The task is to find, among 11 crystals that contain potassium, one whose band gap is 3.0 eV to within 0.1 eV. Each candidate is calculated in turn with r2SCAN+rVV10 in VASP 6.6.1. The crystal structures were relaxed beforehand with a different method, PBE.

Here are the candidates together with their known mean atomic mass.

| candidate | structure | mean atomic mass (u) |
|---|---|---|
| RbKAu2 | Heusler | 129.63 |
| KCo2Hg9 | P6/mmm | 163.52 |
| KLaTi2O6 | I-42m | 36.97 |
| KV2SbO8 | R-3 | 32.56 |
| K2SnBr6 | Fm-3m | 75.15 |
| CsK3Ag2BiSb | Pm | 99.59 |
| K4P3Br3 | Cm | 48.90 |
| KNa2SbCl6 | P4/m | 41.95 |
| K2InAuI6 | P4/mmm | 115.14 |
| K2SeBr6 | Fm-3m | 70.73 |
| KMgSb | P4/nmm | 61.72 |

Earlier results for crystals that contain potassium show that those with a higher mean atomic mass mostly have a smaller band gap. We use this to guide the choice.

The first candidate is RbKAu2, and its band gap comes out as 0.4 eV. We fell short, so next comes KV2SbO8, whose mean atomic mass of 32.56 u is lower. Its result is 3.0 eV. So this crystal fits the target within the tolerance, and we stop here.